Target: an effective electron mass of 0.27 mₑ, within 0.01 mₑ, among 10 crystals of space group Cm. Each candidate is calculated in turn with rev-vdW-DF2 in VASP. Structures used here had been relaxed beforehand with PBE.

Earlier calculations give the band gap for every candidate, as listed below.

| candidate | band gap (eV) |
|---|---|
| ScAl2GaIn2N6 | 1.430 |
| Y2Sc3AlN6 | 0.295 |
| YAl2In2N5 | 1.152 |
| Al5GaN6 | 3.603 |
| SiC11 | 2.102 |
| YScGa4N6 | 2.520 |
| ScGa3In2N6 | 0.964 |
| Y2Sc3GaN6 | 0.452 |
| ScAlGa2In2N6 | 1.180 |
| ScAl3In2N6 | 1.669 |

Among crystals of space group Cm, a larger band gap has mostly gone with a larger effective electron mass in earlier results, and the search uses this as a guide.

Starting with Y2Sc3AlN6 gives an effective electron mass of 0.24 mₑ. With the result too low, the search moves to Y2Sc3GaN6, whose band gap is 0.452 eV, a larger value. It yields 0.27 mₑ. The crystal meets the requirement, so no further candidates are checked. Total: two runs.